Matching a target minimum direct gap within a set of crystals of space group P3m1

This search asks which of 12 crystals of space group P3m1 reaches a minimum direct gap of 1.13 eV, with a tolerance of 0.10 eV. The calculations use LDA in SIESTA and treat the candidates one by one. It is important to know that the atomic positions and cell shapes came from an earlier relaxation with r2SCAN.

We already know the mean atomic mass for all candidates, and it is listed below.

```
candidate   mean atomic mass (u)
Al2GaP3                       36
Ga5InP6                       54
ZnCdTe2                      108
ZrSiC2                        36
AlIn2AsP2                     66
Zn5PbSe6                      84
AlIn5As2P4                    73
GeC                           42
Zr2HfPb3S9                    85
Cd3Se2S                       88
AlGaSbP                       62
AlBN2                         16
```

For crystals of space group P3m1, earlier results suggest that a higher mean atomic mass usually goes together with a smaller minimum direct gap. This gives us a useful hint about which candidate to try next.

A first calculation for ZnCdTe2 gives 0.62 eV. This is too low, so we next try a crystal with a lower mean atomic mass: Cd3Se2S, whose mean atomic mass is 88 u. It gives 0.50 eV. The rule of thumb did not work for Cd3Se2S, whose result lies further from the target. The mean atomic mass is evidently not the whole story, and we keep searching. To bring the value up toward the target, we pick a crystal with a lower mean atomic mass, namely AlIn5As2P4 with 73 u. It yields 0.35 eV. Contrary to the rule, AlIn5As2P4 takes us further from the target. Clearly the mean atomic mass alone does not decide the outcome, so we carry on. Since the result is too low, the next candidate should have a lower mean atomic mass. Ga5InP6, at 54 u, gives 1.05 eV. This crystal therefore meets the target of 1.13 eV within the tolerance, and the search stops after four runs.